The question is at which biaxial strain in the (100) plane the volume per atom of LaYHf2O7 (Imma) reaches 13.97 Å³, within 0.02 Å³. I answered it with SevenNet-l3i5 calculations in SevenNet. For this I'm restricted to runs at -1, -0.5, 0, +0.5 and +1 %.

My first run was at -1 %, which gives 13.64 Å³. The current value is too low. I went to 0 % because stretching a crystal usually gives it more volume, and that run returned 13.81 Å³. A straight line through the last two runs reaches the target at about +0.94 %. The nearest setting I can use is +1 %, which gives 13.98 Å³. That is within the tolerance, so I stopped there.